Pressure as a route to a target volume per atom in CaWO3 (cubic perovskite)

The question is at which pressure the volume per atom of CaWO3 (cubic perovskite) reaches 12.012 Å³, within 0.020 Å³. Calculations with PBEsol in VASP answer it. Calculations are available only at 0, 2, 4 and 6 GPa, so the answer must be chosen from these settings.

A first calculation at 0 GPa yields 12.192 Å³. Because pressure lowers the volume per atom, a value that is too high calls for a move to 2 GPa. That setting gives 12.081 Å³.

A linear estimate places the target at about 3.2 GPa. At 4 GPa, the nearest available setting, the result is 11.975 Å³. No available setting meets the target. The results for 2 GPa and 4 GPa, which are neighbouring settings, bracket 12.012 Å³, but neither lies within the tolerance. The closer is 4 GPa, with 11.975 Å³, and a straight line between the two results reaches 12.012 Å³ at about 3.3 GPa.